The target was a mean nearest-neighbour distance of 2.0513 Å, within 0.0200 Å, among 10 crystals of space group I-4. Calculations used r2SCAN in VASP 6.6.1, one candidate at a time. The candidates and their known mean atomic masses are listed below.

```
candidate    mean atomic mass (u)
ZnCuAgSiS4                  49.14
GaIn4N5                     59.90
Cd5Te4Se                   115.14
MgZnSi2As4                  55.69
CdAgAuSiSe4                 95.15
AlCuHg2Se4                 100.95
CuAuRe2O8                   63.41
MgCuAgSiSe4                 67.46
SrCaNbGaO6                  38.63
Ba2WMoO8                    56.87
```

The choice of candidates followed a trend seen in earlier results for crystals of space group I-4: where the mean atomic mass was higher, the mean nearest-neighbour distance was mostly larger as well.

The first calculation, for Ba2WMoO8, returned 1.9446 Å.

Since the value fell short of the target, MgCuAgSiSe4 was chosen for its higher mean atomic mass of 67.46 u. Its result was 2.3919 Å.

From the last two points, a straight line gave about 59.40 u for the mean atomic mass at the target. GaIn4N5, with 59.90 u, was nearest among those left and gave 2.0599 Å.

This crystal met the target, so the search stopped here.